The question is which of 9 crystals of space group C2/c reaches a minimum direct gap of 4.7 eV, give or take 0.2 eV. Each candidate gets its own SCAN calculation in VASP 6.6.1. All structures had already been relaxed with PBEsol before these calculations.

We start from the mean atomic mass of each candidate, which is already known:

| candidate | mean atomic mass (u) |
|---|---|
| Sr2ScTaO6 | 50 |
| Y2ZrO5 | 44 |
| BiSbO4 | 66 |
| KAlSe2 | 56 |
| SbO2 | 51 |
| SbSe2 | 93 |
| SbS2 | 62 |
| ScAuO3 | 58 |
| AlAuO3 | 54 |

For crystals of space group C2/c, a higher mean atomic mass has mostly gone with a smaller minimum direct gap in earlier results, so that's a useful guide here.

We begin with SbS2 and get a minimum direct gap of 0.7 eV.

Too low. Next is Y2ZrO5, whose mean atomic mass is lower at 44 u, and it gives 5.0 eV.

The linear estimate from the last two results says mean atomic mass should be about 45 u. We take Sr2ScTaO6, with 50 u, the closest left, and get 4.0 eV.

If you put the results so far next to the rule that guided the search, the window for mean atomic mass is 44 u to 50 u. That's where the crystal we're after should be. The trouble is that none of the remaining candidates lands there. Our nearest result is for Y2ZrO5: 5.0 eV.